The maximum zone-centre phonon frequency without LO shift of 10 crystals that contain iridium is calculated one candidate after another with PET-OMAD-S in UPET 0.3.1, until one is within 20.0 cm⁻¹ of 212.6 cm⁻¹.

Known values of mean atomic mass for each candidate are given in the table.

```
candidate,mean atomic mass (u)
CuIr (Pmmn),127.88
PdIrGe2 (Pmc2_1),110.97
IrWMoO9 (P4mm),51.33
Na4IrO4 (I4/m),38.69
Sc2Ir (I4/mcm),94.04
Ga2CuIr (P4/mmm),98.80
ZrIr2 (cubic Laves),158.55
TiAlAgIr (F-43m),93.73
CuIr (R-3m),127.88
GaIr2Bi (P-6m2),165.79
```

Earlier results for crystals that contain iridium show that those with a higher mean atomic mass mostly have a lower maximum zone-centre phonon frequency without LO shift. This was used to guide the choice.

Starting with Na4IrO4, the calculated maximum zone-centre phonon frequency without LO shift is 701.0 cm⁻¹.

The value exceeds the target. Next is CuIr (Pmmn), whose mean atomic mass is higher, at 127.88 u. The result is 226.1 cm⁻¹.

Since the result agrees with 212.6 cm⁻¹, this crystal is the one that was looked for.